Target: a minimum direct gap of 0.47 eV for Al3Sb2As (P3m1), within 0.02 eV. Parameter: biaxial strain in the (10-10) plane. Method: revTPSS in VASP 6.6.1. Only the settings -3, -2, -1 and 0 % can be run.

A first calculation at -2 % yields 0.52 eV. Too high. With a single point the direction is undetermined, so 0 % is tried next and gives 0.62 eV. The linear estimate is -3.0 %. The next run is therefore at -3 %, and it gives 0.44 eV. Of the available settings, -3 % and -2 % are neighbours whose results lie on either side of the target of 0.47 eV, both outside the tolerance. -3 % gives the closest value, 0.44 eV. The target would be reached at about -2.6 % on a straight line between the two results.